**Choosing the pressure that gives GaIn3Sb2P2 (Cmm2) a wanted maximum zone-centre phonon frequency without LO shift**

For GaIn3Sb2P2 (Cmm2), where does the maximum zone-centre phonon frequency without LO shift hit 323 cm⁻¹, to within 1 cm⁻¹, as we vary the pressure? We find out with PBEsol in the unnamed code. Now, runs can be done at 0, 1, 2, 3 and 4 GPa, but not at any other setting.

We start at 3 GPa, which gives 316 cm⁻¹. Too low, but one run alone doesn't show the direction, so we try 1 GPa next and get 302 cm⁻¹. The linear estimate from the last two runs is about 4.0 GPa. We take 4 GPa, as close as we can get, which gives 323 cm⁻¹. This lands close enough to 323 cm⁻¹, so we are done after three runs.